At which strain along [100] under uniaxial stress does the transverse strain of ZrHfO4 (Pmmn) come to 0.32 %, within 0.06 %? I answered this with calculations using SevenNet-l3i5 in SevenNet. Only -1.6, -0.8, +0.8 and +1.6 % can be used as settings.

Starting at +0.8 %, I obtain -0.28 %. The value so far is too low. Since a crystal that is stretched in one direction usually shrinks across it, I moved to -0.8 %, which gave 0.30 %. The value is within the tolerance, so the search was complete after two runs.